# Strain along [010] under uniaxial stress as a route to a target volume per atom in Nb6AsP5 (Imm2)

At which strain along [010] under uniaxial stress does the volume per atom of Nb6AsP5 (Imm2) reach 15.89 Å³, within 0.01 Å³? Calculations with PBEsol in VASP answer this. A run can be set up at 0, +0.8, +1.6 and +2.4 %, but not at any other setting.

A first run at +2.4 % gives 15.93 Å³. So far the result is too high. It is known that stretching a crystal usually gives it more volume. This points to +1.6 % as the next setting, which gives 15.89 Å³. This is within the tolerance. The search is complete.